Which of 10 crystals that contain gold has a mean nearest-neighbour distance of 2.69 Å, to within 0.02 Å? To answer this, candidates are calculated one after another with CHGNet 0.3.0, using the chgnet package.

Each candidate's mean atomic mass, known beforehand, is given in the following table.

| candidate | mean atomic mass (u) |
|---|---|
| K2AuWF6 (Fm-3m) | 57 |
| La2Au2SnAs (P-6m2) | 144 |
| CuAuSn2 (Pnnm) | 124 |
| CoCu2AuSn4 (P3m1) | 107 |
| AuPdSn2 (P-3m1) | 135 |
| Cs2AuPdF6 (Fm-3m) | 68 |
| AuPt3 (Cu3Au type) | 196 |
| Mg2Au3 (P-3m1) | 128 |
| CuAuSn2 (P3m1) | 124 |
| AuPd3 (Cmmm) | 129 |

Within crystals that contain gold, earlier results suggest that the mean nearest-neighbour distance is mostly larger where the mean atomic mass is higher. The candidates are chosen with this in mind.

The first candidate is CoCu2AuSn4, whose mean nearest-neighbour distance comes out as 2.61 Å.

The last result is too low, so a crystal with a higher mean atomic mass was taken next: CuAuSn2 (P3m1), with a mean atomic mass of 124 u. It gave 2.70 Å.

As this agrees with the target of 2.69 Å, the crystal in question is the one sought, found after two runs.